# Biaxial strain in the (11-20) plane required for a target minimum direct gap in Sc2GaInO6 (R3)

The aim is to find the biaxial strain in the (11-20) plane at which Sc2GaInO6 (R3) has a minimum direct gap of 3.935 eV, to within 0.010 eV. Calculations were performed with PBE using VASP. Structural relaxation was carried out separately, with PBEsol, before the properties were computed. Results exist for the settings -2, -1, 0, +1 and +2 % only. Intermediate settings were not computed.

The first run, at −1 %, gives 3.970 eV. This is above the target. Since one run does not show which direction to take, a second run is made at −2 %, giving 3.972 eV. The direction of the last step was wrong, so +1 % is tried next, with a result of 3.851 eV. Between −1 % and +1 % the result passes the target. The intermediate setting 0 % is therefore tried, giving 3.942 eV. This is within the tolerance, and the search ends here.